Among 11 crystals that contain scandium, which one has a longitudinal speed of sound equal to 8.849 km/s, to within 0.200 km/s? We answer this by calculating the longitudinal speed of sound of candidates in turn, using PET-OMAD-S in UPET. We start from the following table, which gives the known mean atomic mass of each candidate.

\begin{tabular}{lr}
\hline
candidate & mean atomic mass (u) \\
\hline
Sc3InN4 (Cmmm) & 38 \\
ScAlIn2N4 (R-3m) & 45 \\
YSc2AlN4 (Pmmm) & 33 \\
ScGa2Cu3O6 (C2/m) & 39 \\
ScCuSn (half-Heusler) & 76 \\
YSc2Al3N6 (C2/m) & 29 \\
YSc2AlN4 (Cmme) & 33 \\
ScNbGe2Te8 (Cm) & 109 \\
ScAgTeS (Pmm2) & 78 \\
YScN2 (P2/m) & 40 \\
Sc6AlGaN8 (C2) & 30 \\
\hline
\end{tabular}

Among crystals that contain scandium, a higher mean atomic mass has mostly gone with a lower longitudinal speed of sound in earlier results, and this guides which candidate to try.

We begin with ScCuSn, and its longitudinal speed of sound is found to be 4.865 km/s.

The result is below the target. The next candidate should have a lower mean atomic mass, and Sc6AlGaN8, at 30 u, gives 9.199 km/s.

The result is above the target. The next candidate should have a higher mean atomic mass, and YSc2AlN4 (Pmmm), at 33 u, gives 8.843 km/s.

This is the crystal that meets the target of 8.849 km/s, and we stop after three runs.